We look for a crystal among 13 films with (010) faces whose electron affinity is 3.71 eV, to within 0.05 eV. Each candidate is calculated in turn with PBEsol, using VASP.

Earlier calculations provide the band gap for every candidate, as summarised below.

```
candidate        crystal structure    film  band gap (eV)
Ge2TeS(010)                     Cm  11.9 Å            0.7
Al2GaN3(010)                  Imm2   4.7 Å            1.5
Sb2Te2Se(010)                 C2/m   4.2 Å            1.2
ZnCdO2(010)                 Pmc2_1  18.0 Å            0.3
GaIn4AsP4(010)                  Cm   6.2 Å            0.5
Li2AlGaO4(010)                C2/m   7.1 Å            2.7
Zn2SeS(010)                     Cm   5.8 Å            2.1
ZnCdHg4Se6(010)                 Cm  12.8 Å            0.5
Ge3Te2S(010)                    Cm   6.1 Å            0.5
TiO2(010)                     Pbcn  11.0 Å            2.6
Ga2AsP(010)                     Cm  17.6 Å            1.1
ZnCdSeS(010)                Pmc2_1  14.1 Å            1.4
MgZn2CdS4(010)                  Cm   9.8 Å            2.4
```

In earlier results for films with (010) faces, crystals with a larger band gap were mostly found to have a smaller electron affinity. This is taken into account when selecting the next candidate. The search begins with ZnCdHg4Se6(010). Its calculated electron affinity is 4.91 eV. This is too high, so a crystal with a larger band gap is next: MgZn2CdS4(010), whose band gap is 2.4 eV. It gives 3.76 eV. This crystal is the one sought, and the search ends with two runs in total.